Searching crystals that contain nitrogen for a wanted shear modulus

Here is the question. Which of these 13 crystals that contain nitrogen has a shear modulus of 125 GPa, within 6 GPa? We calculate the shear modulus one candidate at a time, with LDA in CP2K.

The table below lists the formation energy for each candidate. These values come from earlier calculations.

```
candidate    structure  formation energy (eV/atom)
Sc2AlN3          P-3m1                     −2.0999
AlGa2N3          I-4m2                     −1.1229
InBAsN            P3m1                     −0.2102
ZrN          rock salt                     −2.2692
InN        zinc blende                     −0.1970
Ti4CN3           Pm-3m                     −1.9639
Cr3GaN           Pm-3m                     −0.4823
VN           rock salt                     −1.4792
GaN           wurtzite                     −0.8083
BN                 R3m                     −1.5736
GaInAsN             Cm                     −0.1293
AlAsPN             R3m                     −0.0855
AlB3P2N2         P-6m2                     −0.2067
```

Among crystals that contain nitrogen, earlier results link the two properties. A higher formation energy mostly comes with a lower shear modulus. That guides the next choice.

1. We calculate GaN first and get 111 GPa.
2. The value is below the target. Next comes a crystal with a lower formation energy: AlGa2N3, at −1.1229 eV/atom. Its result is 115 GPa.
3. Fit a line through the two latest results. It suggests a formation energy of roughly −1.9094 eV/atom. Among the rest, Ti4CN3 is closest with −1.9639 eV/atom. That gives 232 GPa.
4. The result is too high, so the next formation energy should be higher. VN has −1.4792 eV/atom. It gives 184 GPa.

Here is where the search ends. The results so far, together with the rule we searched by, put the wanted crystal at a formation energy between −1.4792 eV/atom and −1.1229 eV/atom. None of the untried candidates falls in that window. The closest we got was AlGa2N3, at 115 GPa. That took four runs in total.